Our task is to find the biaxial strain in the (11-20) plane for which the volume per atom of Mg2Cd2HgSe5 (P3m1) comes to 28.7 Å³, allowing a deviation of 0.1 Å³. The calculations are done with MACE-MPA-0 in MACE. Only a fixed set of settings is available for the runs, namely -1.5, 0, +1.5 and +3 %.

A first run at 0 % returns 29.2 Å³. The result so far is too high. Since stretching a crystal usually gives it more volume, the next setting should lie on the side that corrects this, so we ran −1.5 %, which gave 28.7 Å³. The value is within the tolerance, which completes the search after two runs.